Target: volume per atom equal to 27.89 Å³ within 0.30 Å³, among 12 crystals that contain sulfur. Method LDA, code CP2K, one candidate per run. Candidates with their known mean atomic mass:

```
candidate,structure,mean atomic mass (u)
In2Sb2Te3S3,Cm,95
Sn2SeS,Amm2,87
Mg2TeS,P3m1,52
Bi4Te3S3,C2/m,131
Fe2SeS,P4mm,56
Ga4Te3S,Cm,87
Y3AlCdS7,P6_3,53
GaTlSeS,P3m1,96
Bi2Sb6Te6SeS5,Pm,108
ZrSnS2,R-3m,69
Zn4Se3S,P-43m,66
MgCdTeS,Cm,74
```

Earlier results for crystals that contain sulfur show that those with a higher mean atomic mass mostly have a larger volume per atom. That guides the choice here.

Zn4Se3S first: 21.01 Å³.

Below target, so the next candidate has a higher mean atomic mass: Bi2Sb6Te6SeS5 at 108 u. It gives 27.60 Å³.

This crystal meets the target within the tolerance. Total: two runs.